Goal: find, among 8 crystals that contain aluminium, one with a minimum direct gap of 0.99 eV (±0.10 eV). Each candidate is calculated in turn with PW91 in Quantum ESPRESSO 7.5. Geometries come from an earlier relaxation with PBE.

Candidates and their known mean atomic mass:

```json
[
  {"candidate": "AlGaO3 (Cm)", "mean atomic mass (u)": 28.9},
  {"candidate": "Al3As2P (Imm2)", "mean atomic mass (u)": 43.6},
  {"candidate": "Al2SbAs (R3m)", "mean atomic mass (u)": 62.7},
  {"candidate": "Sc3Al2N5 (R-3m)", "mean atomic mass (u)": 25.9},
  {"candidate": "Al4C3 (R-3m)", "mean atomic mass (u)": 20.6},
  {"candidate": "Al4SbAsP2 (R3m)", "mean atomic mass (u)": 45.8},
  {"candidate": "YAlInN3 (I4mm)", "mean atomic mass (u)": 45.5},
  {"candidate": "AlGaBN3 (P3m1)", "mean atomic mass (u)": 24.9}
]
```

Going by past results for crystals that contain aluminium, those with a higher mean atomic mass mostly show a smaller minimum direct gap, and the candidate is chosen accordingly. First up: Al3As2P, giving 1.64 eV. Above the target. A higher mean atomic mass is tried with Al4SbAsP2 (45.8 u), which gives 0.59 eV. As the value fell short of the target, YAlInN3, whose mean atomic mass is lower at 45.5 u, was calculated next and gave 0.87 eV. Short answer: no hit. If the results so far and the search rule hold, the wanted crystal should have its mean atomic mass between 43.6 u and 45.5 u, and the untried candidates all lie outside that range. Closest result: YAlInN3 with 0.87 eV.